**Selecting a crystal from crystals that contain arsenic by its band gap**

Goal: one of 8 crystals that contain arsenic with a band gap of 0.72 eV, within 0.04 eV. Candidates are calculated singly with PBE+D3+SOC in GPAW. Before these calculations, I relaxed the crystal structures with PBEsol. Below, each candidate is listed with its mean atomic mass, which I already have.

```
candidate          mean atomic mass (u)
AlIn2SbAs2 (P3m1)                 88.04
Ga4As3P (Cm)                      66.83
CdSiAs2 (I-42d)                   72.58
BAs (zinc blende)                 42.87
Ga2SbAs (P-4m2)                   84.03
Cd2SiGeAs4 (I-4)                  78.15
Ga2AsP (P-4m2)                    61.34
GaAlAs2 (P3m1)                    61.64
```

In earlier results for crystals that contain arsenic, the band gap mostly went down when the mean atomic mass went up. This guides the search.

For AlIn2SbAs2, the first candidate, the band gap comes out as 0.00 eV. Below the target. A crystal with a lower mean atomic mass comes next, Ga4As3P with 66.83 u, giving 0.71 eV. This crystal meets the target, and I end the search.